The minimum direct gap of Ta2O5 (Pmmn) as a function of biaxial strain in the (001) plane

At which biaxial strain in the (001) plane does the minimum direct gap of Ta2O5 (Pmmn) come to 2.547 eV, within 0.002 eV? We answer this with calculations using PBE in GPAW 26.7.0. The geometries were not relaxed in this step, but earlier with PBEsol. Calculations were possible only at 0, +0.75, +1.5 and +2.25 %.

Starting with 0 %, we get 2.677 eV. Because the starting setting was already at the edge of the range, a result that is too high leaves the search with only one direction to move in. Trying +0.75 % next gives 2.552 eV.

Still short of the target after a step in the right direction, we move on to +2.25 % and get 2.540 eV. Drawing a straight line through the last two results, we expect the target at about +1.37 %. The nearest setting we can use is +1.5 %. It gives 2.547 eV. That is close enough to the target of 2.547 eV, and the search stops after four runs.